The task is to find, among 11 elemental crystals, one whose maximum zone-centre phonon frequency without LO shift is 80.08 cm⁻¹ within 20.00 cm⁻¹. Candidates are calculated one by one with r2SCAN+rVV10, using VASP 6.6.1.

For every candidate the mean nearest-neighbour distance is already known from earlier calculations. The table below collects these values.

```
candidate  structure  mean nearest-neighbour distance (Å)
C               R-3m                                 1.42
Si           diamond                                 2.35
Ge           diamond                                 2.45
Sn           diamond                                 2.83
Zr               hcp                                 3.18
S             P3_221                                 2.07
As              R-3m                                 2.52
Yb               hcp                                 3.79
Te            P3_221                                 2.86
Te            P3_121                                 2.86
Be               hcp                                 2.21
```

In the search that follows, one guide is the trend seen earlier for elemental crystals: where the mean nearest-neighbour distance is larger, the maximum zone-centre phonon frequency without LO shift is mostly lower.

A first calculation, for S, yields a maximum zone-centre phonon frequency without LO shift of 482.16 cm⁻¹. With the last value too high, As is taken next, as its mean nearest-neighbour distance (2.52 Å) is larger. The calculation yields 261.04 cm⁻¹. This is too high, so a crystal with a larger mean nearest-neighbour distance comes next: Sn, with 2.83 Å. It gives 194.32 cm⁻¹. Drawing a straight line through the last two points, one expects the target at a mean nearest-neighbour distance of roughly 3.36 Å. The nearest remaining crystal is Zr, with 3.18 Å, which yields 143.73 cm⁻¹. According to a straight line through the two most recent results, the target corresponds to a mean nearest-neighbour distance of about 3.62 Å. Of the crystals not yet calculated, Yb, with 3.79 Å, lies nearest, and it gives 79.29 cm⁻¹. Since this falls within the tolerance, the search is complete and this crystal is the answer.